Locating a target transverse speed of sound among crystals of space group I-42d

One at a time, candidates from 17 crystals of space group I-42d are calculated with MACE-MPA-0 in MACE until one shows a transverse speed of sound of 4.2 km/s, within 0.1 km/s.

For all candidates, the mean atomic mass is known beforehand. It is listed below.

| candidate | mean atomic mass (u) |
|---|---|
| CuSnP2 | 61.05 |
| CdGeN2 | 53.26 |
| ZrHf3O8 | 62.89 |
| Zn2GeO4 | 38.20 |
| Al2TeC | 48.39 |
| B2SeC | 28.15 |
| AgGaS2 | 60.43 |
| ZnCdTe2 | 108.25 |
| GaAgSe2 | 83.88 |
| TiZnN2 | 35.32 |
| CdGeP2 | 61.75 |
| Cd2GeO4 | 51.64 |
| ZnCl2 | 45.43 |
| SiO2 | 20.03 |
| Ga2SiSe | 61.63 |
| LiCuH2 | 18.13 |
| LiBS2 | 20.47 |

For crystals of space group I-42d, previous results indicate that the transverse speed of sound is mostly lower where the mean atomic mass is higher. The search uses this to select candidates.

1. The first candidate is Al2TeC, whose transverse speed of sound comes out as 3.1 km/s.
2. The result is too low. The next candidate therefore has a lower mean atomic mass: LiBS2, at 20.47 u, which gives 4.1 km/s.

This crystal meets the target, and the search ends after two runs.